Among 11 crystals that contain chlorine, I looked for one with a density of 5.4 g/cm³ within 0.1 g/cm³, calculating the density with PET-OMat-S in UPET 0.3.1 for one candidate at a time. The candidates and their known mean atomic masses are shown in the table below.

| candidate | structure | mean atomic mass (u) |
|---|---|---|
| K3Co2Cl7 | I4/mmm | 40 |
| AgCl | rock salt | 72 |
| CsRbSn2Cl6 | P4/mmm | 67 |
| Na4AgCl5 | Immm | 38 |
| CdHgAsCl | P3m1 | 106 |
| CsGeCl3 | R3m | 62 |
| Li2FeCl4 | Cmmm | 30 |
| Cd2SbCl | R-3m | 96 |
| Cs2KLiCl4 | P4mm | 57 |
| Li5AuCl6 | R3 | 37 |
| Li6IBrCl4 | Cmmm | 33 |

For crystals that contain chlorine, previous results indicate that the density is mostly higher when the mean atomic mass is higher. This guided my selection.

The first candidate was Li6IBrCl4, for which I obtained a density of 2.7 g/cm³. The result lies below the target, which calls for a higher mean atomic mass. I took AgCl, at 72 u, and its calculation gave 5.4 g/cm³. This matches the target of 5.4 g/cm³ within the tolerance, so the search ended here after two runs.